Among 11 crystals of space group C2, I looked for one with a longitudinal speed of sound of 3.468 km/s, within 0.100 km/s, calculating the longitudinal speed of sound with SevenNet-0 in SevenNet for one candidate at a time. From earlier calculations, the volume per atom of every candidate is already known. The values are as follows.

| candidate | volume per atom (Å³) |
|---|---|
| Li2Ga2Se3S | 23.26 |
| AlB2BiO6 | 14.73 |
| CdSi2GeO7 | 11.26 |
| CdSi2PbO7 | 13.06 |
| Al3BiO6 | 14.18 |
| In2Ag2SeS3 | 26.23 |
| CdSi2SnO7 | 12.40 |
| GeSn3F8 | 19.01 |
| HfTaSi2Ge2 | 16.24 |
| Zr2Hf2TiAlN6 | 11.24 |
| AlGa3In6P10 | 23.99 |

Earlier results for crystals of space group C2 show that those with a larger volume per atom mostly have a lower longitudinal speed of sound. I used this to guide the choice of candidates. Starting with Li2Ga2Se3S, I obtained a longitudinal speed of sound of 3.806 km/s. The result being too high, the next candidate was AlGa3In6P10, which has a larger volume per atom (23.99 Å³). It gave 4.842 km/s. With AlGa3In6P10 the result moved the wrong way, contrary to expectation from the volume per atom. Other factors evidently play a part, and I carried on with the search. As the value was too high, I moved to In2Ag2SeS3, whose volume per atom of 26.23 Å³ is larger. It gave 3.561 km/s. The search can stop here, as this crystal matches the target value, 3.468 km/s.